The aim is to find the pressure at which the phonon-limited hole mobility at 300 K of InP (zinc blende) reaches 177.36 cm²/(V s), within 1.00 cm²/(V s). Calculations with PBEsol in Quantum ESPRESSO answer this. For the mobility, the bands were fitted to HSE06 in VASP, and the electron–phonon couplings come from a GGA in Quantum ESPRESSO. The available runs cover the settings 0, 1, 2 and 3 GPa. No other setting can be run.

The search begins at 0 GPa, which gives 169.44 cm²/(V s). The first run was made at an extreme setting. Its result was too low. This left only the settings on one side as candidates. The next choice was 2 GPa, which gave 184.74 cm²/(V s). A linear estimate puts the target at roughly 1.0 GPa. The nearest setting, 1 GPa, gives 177.57 cm²/(V s). This result lies within the tolerance, so the search ends here.